Using SCAN in GPAW 26.7.0, I searched for the biaxial strain in the (001) plane that brings the minimum direct gap of ZnTe (zinc blende) to 1.58 eV, within 0.01 eV. The available settings are 0, +0.75, +1.5 and +2.25 %. No runs are possible between or beyond these values.

At +2.25 %, the first run gave 1.45 eV. The first run, made at the limit of the available settings, produced a value that was too low. All remaining candidates therefore lay on one side of it, and of these I took +1.5 %, which gave 1.51 eV. A linear estimate from the last two runs points to about +0.62 %. I used +0.75 %, the closest available setting, and it gave 1.58 eV. Since this lies within the tolerance, no further runs were needed. The search took three runs in total.